Among 16 crystals that contain silicon, I wanted to find one with an effective hole mass of 1.585 mₑ, allowing 0.060 mₑ. Rather than calculating all of them, I computed the effective hole mass with PBEsol in VASP for one candidate after another. Earlier calculations provide the minimum direct gap of every candidate, and I collect them here.

```
candidate     structure  minimum direct gap (eV)
SiSe2            P3_221                      1.6
BeSiAs2           I-42d                      0.9
TiSiGeSnO8         Imm2                      1.9
Si4GeC5             I-4                      2.0
LiCdAgSiSe4         I-4                      1.2
Na2HgSiTeSe3         Cm                      0.9
Si9Ge             I-4m2                      0.4
HfSi3O8            P3m1                      4.6
Sr2SiCN4           C2/m                      1.6
ZrSi2GeO8          Cmm2                      2.4
CdCu2SiSe4          I-4                      0.4
AlAgSiS4            I-4                      3.0
SiS2              I-42d                      3.0
ZrSi2O6              C2                      5.4
SiGe5Sn3C9         P31m                      1.8
Zr2SiN4           I-42d                      1.4
```

To choose among the candidates, I rely on a trend seen in earlier results for crystals that contain silicon: where the minimum direct gap is larger, the effective hole mass is mostly larger as well.

I began with SiGe5Sn3C9, for which the effective hole mass comes out as 0.371 mₑ. Too low. The next choice is therefore AlAgSiS4, with a larger minimum direct gap of 3.0 eV. Its result is 1.335 mₑ. Since the value falls short of the target, the next candidate should have a larger minimum direct gap. I chose HfSi3O8 (4.6 eV) and obtained 1.623 mₑ. This crystal is the one sought, and three runs were enough to find it.